**Selection of a crystal by ionisation energy from films that contain oxygen**

Which of 9 films that contain oxygen has an ionisation energy of 6.0 eV within 0.1 eV is determined by r2SCAN calculations in the unnamed code, one candidate at a time.

Each candidate's band gap, as obtained in earlier calculations, is given in the table.

```
candidate         crystal structure    film  band gap (eV)
AlInO3(11-20)                   R3c   7.8 Å           2.37
CdSn2O3(100)                   C2/m   4.6 Å           1.08
LiNbO2(11-20)              P6_3/mmc   7.2 Å           0.55
ScInCu2O4(11-20)              P-3m1   6.5 Å           0.84
AgIO4(001)                   I4_1/a   5.8 Å           1.03
LaTaO4(100)                   I-4m2  10.0 Å           2.82
Li2TaSbO6(11-20)                R-3  10.4 Å           3.00
AlWO4(110)                     C2/m  14.5 Å           1.08
TeO2(100)                P2_12_12_1  10.7 Å           3.19
```

Earlier results for films that contain oxygen show that those with a larger band gap mostly have a higher ionisation energy, which guides the choice.

AgIO4(001) comes first and gives 7.3 eV. The value is above the target. A candidate with a smaller band gap, LiNbO2(11-20) at 0.55 eV, gives 3.0 eV. A straight line through the last two results puts the target at a band gap of about 0.88 eV. Of those left, ScInCu2O4(11-20) comes nearest (0.84 eV) and gives 4.5 eV. The search closes without a hit. Its rule and the data so far call for a band gap in the range 0.84 eV to 1.03 eV to reach 6.0 eV. No untried candidate lies in that range. The best result, from three runs, was 7.3 eV for AgIO4(001).